The aim is to find, among 14 crystals that contain mercury, one with a Young's modulus of 37.41 GPa, within 0.80 GPa. We calculate the Young's modulus for one candidate at a time with PET-OMat-S in UPET 0.3.1. The table below lists the mean nearest-neighbour distance of each candidate, as found in earlier calculations.

```
candidate           mean nearest-neighbour distance (Å)
MgHgTe2 (I-42d)                                   2.835
Cd4HgSe5 (R3m)                                    2.691
Zn5HgTe4Se2 (P3m1)                                2.602
Mg2Hg2SeS3 (P3m1)                                 2.528
Cd2Hg6Se3S5 (P3m1)                                2.618
HgS (P6_3mc)                                      2.597
Zn2HgTe2S (P3m1)                                  2.566
Mg3HgTe3Se (R3m)                                  2.767
Zn2Cd3HgS6 (Cm)                                   2.448
CdHgTeSe (I-4m2)                                  2.754
MgZnHgTe3 (Imm2)                                  2.766
Hg4Te3Se (P-43m)                                  2.801
Mg5HgS6 (P3m1)                                    2.478
CdNi4HgO8 (I-4m2)                                 1.992
```

For crystals that contain mercury, earlier results point to a rule: a larger mean nearest-neighbour distance usually means a lower Young's modulus. That guides the choice of candidates.

1. The search begins with Zn2HgTe2S, at 44.28 GPa.
2. That is too high, so next comes a crystal with a larger mean nearest-neighbour distance: Cd4HgSe5, at 2.691 Å. It gives 40.27 GPa.
3. From the last two results, a straight line suggests a mean nearest-neighbour distance of roughly 2.780 Å. We try Mg3HgTe3Se (2.767 Å), the nearest remaining, and get 34.08 GPa.
4. The last two results, joined by a straight line, point to a mean nearest-neighbour distance near 2.726 Å. Of the remaining crystals, CdHgTeSe fits best (2.754 Å). Its result is 36.75 GPa.

That matches the target of 37.41 GPa, so the search ends here.